**The biaxial strain in the (110) plane at which BaSrHfTiO6 (I-4) reaches a target volume per atom**

We determine the biaxial strain in the (110) plane at which BaSrHfTiO6 (I-4) has a volume per atom of 12.640 Å³. The tolerance is 0.040 Å³. Calculations use PBEsol as implemented in VASP. Calculations are available only at -2, -1, 0, +1 and +2 %.

Our first run uses -1 % and returns 12.842 Å³.

The result to date is too high. The next step follows from the fact that stretching a crystal usually gives it more volume. Setting -2 % gives 12.665 Å³.

With this result inside the tolerance, the search stops.